### A search by surface energy among films that contain potassium

Calculations with MACE-MPA-0 in MACE, one candidate at a time, should find which of 16 films that contain potassium has a surface energy of 1.005 J/m² within 0.030 J/m². The following table collects the mean nearest-neighbour distance of the candidates, as earlier calculations give it.

| candidate | crystal structure | film | mean nearest-neighbour distance (Å) |
|---|---|---|---|
| K4ZnSeC(11-20) | R3m | 11.1 Å | 2.61 |
| KScBr4(010) | Cmmm | 15.9 Å | 2.76 |
| KNi2Se2(100) | I4/mmm | 5.8 Å | 2.48 |
| KMgAs(11-20) | P6_3mc | 8.9 Å | 2.86 |
| KTlO(010) | C2/m | 5.4 Å | 2.35 |
| KNiS2(001) | C2/c | 5.1 Å | 2.38 |
| K2Si2Pb2O7(10-10) | P-3 | 14.9 Å | 1.90 |
| KMnP(100) | P4/nmm | 9.5 Å | 2.58 |
| KNaSe(100) | Pnma | 8.1 Å | 2.98 |
| K6BrCl5(110) | P2/m | 3.9 Å | 2.91 |
| KNa2AuO2(001) | Pnnm | 4.0 Å | 2.15 |
| KSbO3(11-20) | R-3 | 8.2 Å | 2.11 |
| KLaPdO3(100) | C2/m | 19.6 Å | 2.24 |
| KCO2(010) | Pbam | 11.1 Å | 1.64 |
| K3BrCl2(11-20) | P-6m2 | 6.7 Å | 3.06 |
| KTi2AlO6(110) | Amm2 | 6.4 Å | 1.85 |

Earlier results for films that contain potassium guide the search. In these crystals, the surface energy is mostly lower when the mean nearest-neighbour distance is larger.

1. The search starts with KSbO3(11-20), whose surface energy comes out as 0.588 J/m².
2. The result lies below the target. We therefore turn to KCO2(010), whose mean nearest-neighbour distance of 1.64 Å is smaller, and obtain 1.179 J/m².
3. Joining the last two results by a straight line, we expect the target at a mean nearest-neighbour distance of about 1.78 Å. KTi2AlO6(110), at 1.85 Å, lies nearest and gives 0.993 J/m².

With this result, the search has found the crystal it needs.